This section looks among 15 films that contain zinc for one whose electron affinity lies within 0.06 eV of 4.71 eV. Each candidate was calculated in turn with r2SCAN in GPAW.

Earlier calculations give the band gap for every candidate, as shown below.

```
candidate,crystal structure,film,band gap (eV)
ZnIn2Se4(101),I-42m,15.3 Å,1.3
Zn2CdS3(100),Cmc2_1,11.9 Å,2.7
Zn3Se2S(100),Cmc2_1,5.9 Å,3.0
ZnS(001),P4_2/mnm,11.4 Å,3.0
ZnBeCdSe3(11-20),P3m1,7.9 Å,2.4
Zn3TeSeS(100),Imm2,8.1 Å,2.0
ZnHgTeSe(11-20),P3m1,8.6 Å,1.5
Zn2AgBO4(100),I-42m,11.8 Å,1.1
Zn3SeS2(11-20),P3m1,7.7 Å,2.8
MgZnTe2(11-20),R3m,8.8 Å,2.6
ZnSn2O3(100),C2/m,8.9 Å,2.2
CdZnS2(11-20),P3m1,7.9 Å,2.6
ZnCdTeSe(11-20),R3m,6.4 Å,1.9
ZnCu2GeSe2S2(110),Pmn2_1,10.0 Å,1.3
Zn5HgTe6(010),Cm,6.5 Å,1.9
```

For films that contain zinc, earlier results indicate that the electron affinity is mostly smaller where the band gap is larger. I chose the candidates accordingly.

1. A first calculation for CdZnS2(11-20) gave 3.80 eV.
2. This is too low, so I turned to a crystal with a smaller band gap: ZnCdTeSe(11-20), whose band gap is 1.9 eV. It gave 3.74 eV.
3. The result for ZnCdTeSe(11-20) moved away from the target, against the rule of thumb, so the band gap is not all that counts. As the result was below the target, the next candidate needed a smaller band gap. Zn2AgBO4(100), with 1.1 eV, gave 5.57 eV.
4. I estimated the required band gap at about 1.5 eV with a straight line through the last two points. ZnHgTeSe(11-20), at 1.5 eV, was the closest match left and gave 4.23 eV.
5. As the result was below the target, the next candidate needed a smaller band gap. ZnIn2Se4(101), with 1.3 eV, gave 4.75 eV.

That places the crystal within the tolerance, and the search among the candidates ended there.